# Screening of crystals of three elements for maximum zone-centre phonon frequency without LO shift

Which of 14 crystals of three elements has a maximum zone-centre phonon frequency without LO shift of 290.1 cm⁻¹, to within 20.0 cm⁻¹? To answer this, the maximum zone-centre phonon frequency without LO shift is calculated for individual candidates in turn, using PBE in VASP 6.6.1.

Each candidate is listed below together with its known mean atomic mass.

| candidate | structure | mean atomic mass (u) |
|---|---|---|
| AlAsN2 | P3m1 | 32.48 |
| AlAsO3 | R3m | 29.98 |
| NiPtTe2 | P-3m1 | 127.24 |
| Al2NiRu | P4/mmm | 53.43 |
| ZnCdSe2 | P3m1 | 83.93 |
| In2TeS | Fmmm | 97.32 |
| Mg4HfN4 | P-43m | 36.86 |
| Lu3PbS4 | Pm-3m | 107.54 |
| SrTiO3 | Imma | 36.70 |
| Ti2NCl | P-6m2 | 36.30 |
| Fe2CoNi | Pmmm | 57.33 |
| TiSiC2 | P6_3mc | 24.99 |
| Al4AsP3 | P-4m2 | 34.47 |
| Lu2SO2 | P-3m1 | 82.80 |

For crystals of three elements, earlier results indicate that the maximum zone-centre phonon frequency without LO shift is mostly lower where the mean atomic mass is higher. This trend is used to select the next candidate.

1. The search begins with Lu3PbS4. Its maximum zone-centre phonon frequency without LO shift is calculated as 238.0 cm⁻¹.
2. Since the result falls short of the target, the next candidate should have a lower mean atomic mass. This is In2TeS (97.32 u), which gives 295.6 cm⁻¹.

This is the crystal that was sought, and the search ends.